## Search over strain along [110] under uniaxial stress for a given mean nearest-neighbour distance in HfO2 (P4_2/nmc)

HSE06 calculations in VASP are used to find at which strain along [110] under uniaxial stress the mean nearest-neighbour distance of HfO2 (P4_2/nmc) equals 2.0463 Å, within 0.0006 Å. Calculations can be carried out only at the following settings: -1.6, -0.8, 0, +0.8 and +1.6 %.

The search starts at 0 %, which gives 2.0529 Å. Physically, stretching a crystal usually moves its atoms apart. The value so far being too high, the next run uses −0.8 % and produces 2.0498 Å. A straight line through the last two runs reaches the target at about −1.70 %. The nearest available setting is −1.6 %, which gives 2.0464 Å. This meets the target of 2.0463 Å within the tolerance, and no further runs are needed after three runs.